To see where the transverse strain of Ga3InO6 (R3) comes to -0.35 % within 0.03 %, I varied the strain along [0001] under uniaxial stress and calculated each case with PET-OMAD-S in UPET. The settings available to me are -1.5, -0.75, +0.75 and +1.5 %, and nothing in between.

My first run, at -0.75 %, gave 0.18 %. The last result was too high, and since a crystal that is stretched in one direction usually shrinks across it, +1.5 % was the sensible next setting. That run gave -0.34 %. Close enough to the target, so I stopped here.